## Matching of a target maximum zone-centre phonon frequency without LO shift within a set of crystals of space group C2/m that contain ruthenium

The task is to identify which of 12 crystals of space group C2/m that contain ruthenium has a maximum zone-centre phonon frequency without LO shift of 173.60 cm⁻¹ within 20.00 cm⁻¹. Candidates are calculated one after another with MACE-MPA-0, using MACE. Earlier calculations provide the bulk modulus of every candidate, as summarised in the table below.

<table>
<tr><th>candidate</th><th>bulk modulus (GPa)</th></tr>
<tr><td>TiRuSb2O6</td><td>114.55</td></tr>
<tr><td>LaYRu4P4</td><td>131.75</td></tr>
<tr><td>NiRuMo</td><td>226.60</td></tr>
<tr><td>LaYRu4Sb4</td><td>112.03</td></tr>
<tr><td>Ir6Ru</td><td>430.45</td></tr>
<tr><td>HfRuPb2O6</td><td>159.24</td></tr>
<tr><td>CuRu</td><td>194.42</td></tr>
<tr><td>TiRu3O8</td><td>215.00</td></tr>
<tr><td>CoRu</td><td>254.53</td></tr>
<tr><td>HfRuSn2O6</td><td>174.21</td></tr>
<tr><td>Ta2Co3NiRu2</td><td>245.63</td></tr>
<tr><td>NiPtRu2</td><td>258.40</td></tr>
</table>

Candidates were chosen with reference to earlier results for crystals of space group C2/m that contain ruthenium, which show that a higher bulk modulus mostly goes with a lower maximum zone-centre phonon frequency without LO shift.

For Ta2Co3NiRu2, the first candidate, the maximum zone-centre phonon frequency without LO shift is calculated to be 245.93 cm⁻¹.

This result is too high, so a crystal with a higher bulk modulus is taken next: NiPtRu2, with a bulk modulus of 258.40 GPa. It gives 175.32 cm⁻¹.

As this value lies within the tolerance of the target, the search among the crystals was concluded with this candidate.